## A target Debye temperature among crystals that contain scandium

The task is to find, among 10 crystals that contain scandium, a crystal whose Debye temperature is 831 K to within 10 K. I run PET-MAD-S 1.6 calculations in UPET for one candidate after another. For every candidate I already know the mean atomic mass, as the following table shows.

\begin{tabular}{lr}
\hline
candidate & mean atomic mass (u) \\
\hline
Y2ScAlGaN5 (Cm) & 39 \\
ScAl2InN4 (R3m) & 34 \\
ScHfB2 (Pmc2\_1) & 61 \\
ScInN2 (P4/nmm) & 47 \\
Y2Sc5N7 (R-3m) & 36 \\
YSc5N6 (Cmmm) & 33 \\
ScRu (CsCl type) & 73 \\
Sc2B3N5 (C2) & 19 \\
ScAl2InN4 (P3m1) & 34 \\
Y3Sc4N7 (R-3m) & 39 \\
\hline
\end{tabular}

For crystals that contain scandium, earlier results suggest that the Debye temperature is mostly lower where the mean atomic mass is higher. I let this guide the search.

The first candidate is Y2ScAlGaN5. Its Debye temperature comes out as 492 K.

That is too low, so I turn to a crystal with a lower mean atomic mass: Sc2B3N5, whose mean atomic mass is 19 u. It gives 893 K.

Too high, so the next candidate should have a higher mean atomic mass. I pick ScAl2InN4 (R3m), with 34 u, which gives 780 K.

If I draw a straight line through the last two results, the target falls at a mean atomic mass of about 27 u. The closest remaining candidate is YSc5N6, at 33 u, and it yields 832 K.

With this crystal I have found the one with 831 K, after four runs in all.